**Searching crystals that contain aluminium for a wanted formation energy**

We're looking through 9 crystals that contain aluminium for a formation energy of −2.6358 eV/atom, with a tolerance of 0.0900 eV/atom. The formation energy of each candidate is calculated with SevenNet-0 in SevenNet as we go. For every candidate, we already know the mean atomic mass, listed here:

```
candidate	mean atomic mass (u)
La2YAlO6 (P2_1)	48.97
MgAl4CuO8 (F-43m)	23.13
Al3GaB2As6 (P31m)	51.82
AlNi (R-3m)	42.84
AlNi4Si (P-6m2)	48.31
AlRu2Mo (P4/mmm)	81.27
Al2In2SiO8 (C2/m)	33.82
Al5BAs6 (Pmm2)	49.60
AlGaIn2As4 (Cm)	78.25
```

Because earlier results for crystals that contain aluminium show a higher mean atomic mass mostly paired with a higher formation energy, the mean atomic mass guides which candidate to try.

The first candidate is Al5BAs6, and it gives −0.3299 eV/atom. The value is too high. A crystal with a lower mean atomic mass is taken next, MgAl4CuO8 (23.13 u), and gives −2.6686 eV/atom. So the search is over, since this crystal is the one being looked for.